At what pressure does the band gap of Mg3Zn2CdO6 (P3m1) reach 3.291 eV, within 0.007 eV? Calculations with mBJ in VASP answer this question. The calculations start from structures relaxed with another method, PBEsol. Calculations can be run only at the settings 0, 2.5, 5 and 7.5 GPa.

Starting at 0 GPa, we obtain 3.199 eV.

With the first run at the edge of the range and its value too low, one side of the range is closed. The next run is at 2.5 GPa. Its value is 3.247 eV.

By a linear estimate, the target lies at about 4.8 GPa. The closest setting we can use is 5 GPa, which gives 3.291 eV.

The target is reached at 5 GPa, where the value is 3.291 eV. This took three runs.

For reference, the next table records every run in this section. The rows follow the order in which the runs were made.

```
pressure (GPa),band gap (eV)
0,3.199
2.5,3.247
5,3.291
```